Which of 12 crystals of four elements has a band gap of 5.615 eV, within 0.200 eV? We calculate the band gap candidate by candidate with LDA in SIESTA 5.4.2. Before these calculations, we relax the crystal structures with HSE06+D3.

The following table gives the known mean atomic mass of each candidate:

| candidate | structure | mean atomic mass (u) |
|---|---|---|
| HC4IN | P-1 | 27.14 |
| H5C5SN3 | P-1 | 9.94 |
| HC4NCl | P-1 | 14.07 |
| SiH9C3Cl | P2_1/m | 7.76 |
| H5C5N3O | P-1 | 8.79 |
| H4SeCN2 | P-42_1m | 15.38 |
| H4C9N2O | C2/m | 9.76 |
| SnH9C3Cl | P2_1/m | 14.23 |
| GeH9C3Cl | P2_1/m | 10.94 |
| H4CSN2 | Pnma | 9.51 |
| Hf2TiSe5S | P3m1 | 92.42 |
| HC4BrN | P-1 | 20.42 |

Among crystals of four elements, a higher mean atomic mass has mostly gone together with a smaller band gap in earlier results, and the search makes use of this.

Candidate one is H5C5SN3, which yields 1.787 eV. The result lies below the target. We move to a lower mean atomic mass and choose SiH9C3Cl (7.76 u), which yields 5.660 eV. This crystal is the one the search looks for, and the search ends after two runs.